Among 9 crystals that contain oxygen, we want one with a Debye temperature of 613.81 K, accepting a deviation of up to 10.00 K. The candidates are run one by one with MACE-MPA-0 in MACE 0.3.16.

We start from the volume per atom of each candidate, which earlier calculations provide:

| candidate | volume per atom (Å³) |
|---|---|
| AlGaCd3SnO8 (Cm) | 13.0 |
| Ca4CdO5 (Immm) | 14.0 |
| Mg3CdO4 (P-43m) | 13.3 |
| CdCuGeO4 (Pmc2_1) | 11.5 |
| Mg4CdO5 (R-3m) | 10.4 |
| Gd4BiSbO4 (Pmmn) | 20.7 |
| MgGa4CdO8 (F-43m) | 11.3 |
| Mg4ZrHfO8 (C2/m) | 12.1 |
| TaO (Pm-3m) | 12.8 |

Earlier results for crystals that contain oxygen show that those with a larger volume per atom mostly have a lower Debye temperature. We use this to guide the choice of candidates. For the first candidate, Mg3CdO4, the result is 430.37 K. Since the value is too low, we picked Mg4CdO5, which has a smaller volume per atom of 10.4 Å³. The result is 659.77 K. A linear estimate from the two most recent results gives a volume per atom of about 11.0 Å³. The nearest remaining crystal is MgGa4CdO8, with 11.3 Å³, and it gives 490.85 K. The search has ended without a match. Taken together, the results so far and the rule that guided the search place the wanted crystal at volume per atom between 10.4 Å³ and 11.3 Å³, but none of the untried candidates falls in that range. The nearest result came from Mg4CdO5, at 659.77 K.